Search among crystals of three elements for a specified maximum zone-centre phonon frequency without LO shift

This section searches 12 crystals of three elements for one with a maximum zone-centre phonon frequency without LO shift of 550.49 cm⁻¹ within 20.00 cm⁻¹. Each candidate's maximum zone-centre phonon frequency without LO shift is calculated in turn with SevenNet-l3i5, using SevenNet.

Earlier calculations give the following values of mean nearest-neighbour distance for the candidates.

```
candidate     structure  mean nearest-neighbour distance (Å)
Zr5TiN6           P-3m1                               2.2707
PdIrRe6           P-6m2                               2.6996
TiNbMo2            P2/m                               2.7330
Au2C3I             R-3m                               2.0928
LiY6Ag            P-6m2                               3.3729
HgPtSi     half-Heusler                               2.6744
InAgSe           P4/mmm                               2.8359
AlGa6Sb7             R3                               2.6738
BaTiO3             Amm2                               2.0704
Zn2CuO3            Imm2                               1.9830
Fe3Co3Pt2         P-4m2                               2.5896
FeCo3Si4             R3                               2.3127
```

Previous results show a tendency, within crystals of three elements, for a larger mean nearest-neighbour distance to go with a lower maximum zone-centre phonon frequency without LO shift. This informs the order in which candidates are examined.

First to be calculated is AlGa6Sb7, with a maximum zone-centre phonon frequency without LO shift of 260.91 cm⁻¹.

Since the result is below the target, Au2C3I is chosen next for its smaller mean nearest-neighbour distance of 2.0928 Å. Its result is 814.58 cm⁻¹.

Drawing a straight line through the two latest results gives a mean nearest-neighbour distance of about 2.3699 Å. FeCo3Si4, with 2.3127 Å, is the nearest of those remaining and gives 423.03 cm⁻¹.

Linear estimate from the last two results: mean nearest-neighbour distance about 2.2411 Å. Closest remaining candidate: Zr5TiN6, at 2.2707 Å. Result: 554.94 cm⁻¹.

This crystal is therefore the one being looked for.